For InTe (P6_3/mmc), the strain along [11-20] under uniaxial stress giving a minimum direct gap of 0.27 eV within 0.01 eV is searched for, using PBE+D3(BJ) as implemented in the unnamed code. The settings considered here are restricted to -0.75, 0, +0.75 and +1.5 %.

The first run, at -0.75 %, yields 0.37 eV.

The first calculation used the setting at one end of the range and gave a value above the target. The search was accordingly restricted to the remaining side, where 0 % yielded 0.32 eV.

A linear estimate from the last two runs places the target near +0.75 %. The closest setting available is +0.75 %, and it yields 0.27 eV.

This lies within the tolerance, and the search was concluded after three runs.